Tuning the maximum zone-centre phonon frequency without LO shift of Nb3Pt (Pm-3n) by pressure

The aim is to find the pressure at which the maximum zone-centre phonon frequency without LO shift of Nb3Pt (Pm-3n) reaches 286 cm⁻¹, within 1 cm⁻¹. Calculations with PBEsol in VASP are used to answer this. Runs can be carried out at 0, 2, 4, 6 and 8 GPa, and at no other settings.

A first calculation is made at 0 GPa and gives 272 cm⁻¹. Because the opening run at the extreme end of the range already produced a value below the target, the search could move in one direction only. At 4 GPa the result was 282 cm⁻¹. A straight line through the last two runs reaches the target at about 5.6 GPa. The nearest available setting is 6 GPa, which gives 286 cm⁻¹. In total three runs were needed, as this result falls within the tolerance.